The task is to find, among 10 antimony-doped crystals that contain sulfur, a crystal whose change in volume per atom is 1.832 %, to within 0.100 %. Each candidate is calculated in turn with PBE+D3(BJ) in VASP. For each candidate, the distance to the site's neighbours is known from earlier calculations:

```
candidate   crystal structure                      defect  mean distance to neighbours (Å)
ZrHfTeSeS2                 Pm  Sb-doped, cell of 24 atoms                             2.92
Se5S                       C2  Sb-doped, cell of 36 atoms                             2.61
Pt3SnSe2S6               P3m1  Sb-doped, cell of 36 atoms                             2.60
WSeS                    P-6m2  Sb-doped, cell of 24 atoms                             2.73
MoTeS                   P-3m1  Sb-doped, cell of 24 atoms                             2.77
NbSeSBr2                 C2/m  Sb-doped, cell of 30 atoms                             2.53
NbMoS4                   Pmma  Sb-doped, cell of 24 atoms                             2.57
TiPtTe3S                   Pm  Sb-doped, cell of 24 atoms                             2.75
VMoSeS3                  P3m1  Sb-doped, cell of 24 atoms                             2.81
W2Mo2Se3S5               P3m1  Sb-doped, cell of 36 atoms                             2.60
```

In earlier results for antimony-doped crystals that contain sulfur, the distance to the site's neighbours and the change in volume per atom have mostly moved in opposite directions, so that a larger distance to the site's neighbours usually means a smaller change in volume per atom. We follow this pattern when choosing the next candidate.

For the first candidate, Sb-doped VMoSeS3, the change in volume per atom is -0.357 %.

Below the target: a smaller distance to the site's neighbours is needed, and Sb-doped Se5S, at 2.61 Å, gives -0.744 %.

Sb-doped Se5S does not behave as the rule of thumb predicts, since its result moved away from the target. So other factors besides the distance to the site's neighbours play a part, and the search continues. As the value falls short of the target, a crystal with a smaller distance to the site's neighbours is chosen next. This is Sb-doped NbSeSBr2, at 2.53 Å, and the result is 1.753 %.

Since the result lies within the tolerance of the target, this is the crystal we were searching for.